Here 14 crystals that contain rubidium are searched for a band gap of 1.493 eV, within 0.200 eV, with one candidate at a time calculated by LDA in Quantum ESPRESSO. Structural relaxation preceded these calculations and was done with PBE.

The table below lists the mean atomic mass, already known, for each candidate.

| candidate | structure | mean atomic mass (u) |
|---|---|---|
| RbScCuN2 | P-4m2 | 44.40 |
| RbNa3F4 | Imma | 28.80 |
| RbK3Te4Se | Imm2 | 88.01 |
| RbNa3F4 | Cmmm | 28.80 |
| Rb2WCl6 | Fm-3m | 63.05 |
| RbBrO3 | R3m | 42.67 |
| Rb6AlTlO6 | Cm | 60.01 |
| Rb6ScAlO6 | Cm | 48.62 |
| RbIO3 | R3m | 52.07 |
| Rb2TaNbO6 | P4/mmm | 54.08 |
| RbNaH2O2 | Pm | 23.75 |
| RbNa3F4 | Pm-3m | 28.80 |
| Rb2PtC2 | P-3m1 | 78.01 |
| Rb5ICl4 | P4/mmm | 69.60 |

Earlier results for crystals that contain rubidium show that those with a higher mean atomic mass mostly have a smaller band gap, which guides the choice among these candidates.

The search starts with RbNaH2O2, which gives 2.321 eV. With the result above the target, RbNa3F4 (Imma) is chosen for its higher mean atomic mass of 28.80 u. It gives 4.464 eV. Contrary to the rule of thumb, RbNa3F4 (Imma) moved the result away from the target. The mean atomic mass therefore does not decide everything, and the search continues. Since the result is too high, the next candidate has a higher mean atomic mass. This is Rb2WCl6, at 63.05 u, and it gives 0.000 eV. By a linear estimate from the last two results, the target corresponds to a mean atomic mass of about 51.59 u. The closest remaining candidate, RbIO3 at 52.07 u, gives 2.740 eV. Taking a straight line through the last two results, a mean atomic mass of about 57.07 u should meet the target. This makes Rb6AlTlO6, at 60.01 u, the next choice, and it gives 1.233 eV. A straight line through the last two results puts the target at a mean atomic mass of about 58.64 u. Of those left, Rb2TaNbO6 comes nearest (54.08 u), and it gives 1.435 eV. Since this is within the tolerance of the target value, this crystal is the one that was looked for, found after six runs.